The task is to find, among 13 crystals that contain zinc, one with a maximum zone-centre phonon frequency without LO shift of 190.13 cm⁻¹, give or take 20.00 cm⁻¹. Each candidate is calculated in turn with PBEsol in GPAW. The following table lists the known mean atomic mass of each candidate:

| candidate | structure | mean atomic mass (u) |
|---|---|---|
| Mg2ZnCdO4 | P3m1 | 36.30 |
| ZnAuAs | half-Heusler | 112.42 |
| ZnPd2Bi | Heusler | 121.80 |
| CaZn3O4 | P3m1 | 37.53 |
| ZnPbSe2 | R-3m | 107.63 |
| MgZn3SeS3 | P3m1 | 49.45 |
| CaZnHgTe3 | P3m1 | 114.81 |
| MgZn2CdS4 | P3m1 | 49.46 |
| ZnSiCS | R3m | 34.38 |
| ZnAg3 | Cu3Au type | 97.25 |
| CaZnHgS3 | P3m1 | 67.04 |
| ZnCd3Se4 | Pm | 89.81 |
| ZnPd | P4/mmm | 85.90 |

Earlier results for crystals that contain zinc show a pattern. Those with a higher mean atomic mass mostly have a lower maximum zone-centre phonon frequency without LO shift. That helps steer the search. Starting with MgZn2CdS4, we get 379.36 cm⁻¹. That is too high, so the next candidate should have a higher mean atomic mass. The choice is ZnPd, whose mean atomic mass is 85.90 u. It gives 215.33 cm⁻¹. Following a straight line through the last two points leads to a mean atomic mass of about 91.50 u. Among the remaining crystals, ZnCd3Se4 is closest, at 89.81 u. It yields 209.11 cm⁻¹. This crystal matches 190.13 cm⁻¹ closely enough. The search is over.